To find the strain along [1-100] under uniaxial stress at which ReMoSe2S2 (P-6m2) had a volume per atom of 18.052 Å³, within 0.010 Å³, a series of PBE+D3(BJ) calculations was run in the unnamed plane-wave code. Only the settings -1, -0.5, 0, +0.5 and +1 % were available for the runs.

The first value obtained, at 0 %, was 18.000 Å³. The result up to this point had been too low. As stretching a crystal usually gives it more volume, +1 % lay on the side that should correct this, and it gave 18.101 Å³. Drawing a straight line through the last two results placed the target near +0.51 %. The closest setting available was +0.5 %, and it gave 18.051 Å³. Since this fell within the tolerance, the search stopped after three runs.